At which pressure does the band gap of Rb2SnCl6 (Fm-3m) reach 4.79 eV, give or take 0.01 eV? Calculations with G0W0@PBE in VASP 6.6.1 can answer that. For the geometry, an earlier relaxation with r2SCAN was used. Results can be obtained for 0, 0.5, 1, 1.5 and 2 GPa and nothing in between.

A first calculation at 1.5 GPa yields 4.85 eV. The value is above the target, and it is not yet clear which way the setting should change. At 0.5 GPa the result is 4.99 eV.

The last two runs, joined by a straight line, reach the target at roughly 1.93 GPa. So the next run is at 2 GPa, the nearest setting available, giving 4.79 eV. This meets the target of 4.79 eV within the tolerance, so no further runs are needed. In all, the search took three runs.